## Searching films with (10-10) faces for a wanted surface energy

I am searching 15 films with (10-10) faces for a surface energy of 0.7 J/m², within 0.1 J/m², calculating one candidate at a time with PET-MAD-S 1.6 in UPET 0.3.1. I collected the mean nearest-neighbour distance of the candidates from earlier calculations:

```
candidate             crystal structure    film  mean nearest-neighbour distance (Å)
Cd3Hg3TeSe2S3(10-10)               P31m  19.3 Å                               2.5701
Sc2AlN3(10-10)                    P-3m1   5.4 Å                               1.9343
CuPtSn2(10-10)                    P-3m1   7.0 Å                               2.6293
GaInS3(10-10)                       R32   7.4 Å                               2.3532
TaNb2C3(10-10)                    P-3m1   5.5 Å                               2.0501
AuSn(10-10)                   NiAs type  15.0 Å                               2.8084
YRe2(10-10)                    P6_3/mmc  14.1 Å                               2.7541
TaNb2N3(10-10)                      R32   7.3 Å                               2.1372
GaSe(10-10)                   NiAs type   9.8 Å                               2.6444
ZrTa2C3(10-10)                    P-3m1   8.4 Å                               2.0871
ZrNbC2(10-10)                      R-3m   4.6 Å                               2.0852
ScInTe2(10-10)                     R-3m  10.8 Å                               2.8867
YMg2(10-10)                    P6_3/mmc  15.6 Å                               3.1478
TaNbC2(10-10)                      R-3m   5.4 Å                               2.0447
Ta5NbN6(10-10)                    P-62m  13.5 Å                               2.0523
```

Among films with (10-10) faces, a larger mean nearest-neighbour distance has mostly gone with a lower surface energy in earlier results, so I let that guide the choice.

For TaNbC2(10-10), the first candidate, the result is 3.5 J/m².

The result is above the target, so I picked AuSn(10-10), with a larger mean nearest-neighbour distance of 2.8084 Å. Result: 0.7 J/m².

That matches 0.7 J/m² within tolerance, so I have my crystal.